InAgSe2 (I-42d): setting the minimum direct gap by way of the thickness of a film with (110) faces

For InAgSe2 (I-42d), where does the minimum direct gap hit 1.94 eV, to within 0.05 eV, as we vary the thickness of a film with (110) faces? We find out with LDA in VASP. The starting point is a set of structures relaxed with r2SCAN, a different method from the one behind these results. What we have to work with is a fixed set of settings, namely 4.3, 6.4, 8.6 and 10.7 Å.

Our opening run at 6.4 Å yields 1.31 eV. We're too low, and we need a second point to see the trend, so we run at 8.6 Å. The result is 1.02 eV.

Since the value moved away from the target, we go to the other side, at 4.3 Å, and the result is 1.94 eV. That is close enough, and with three runs made the search is finished.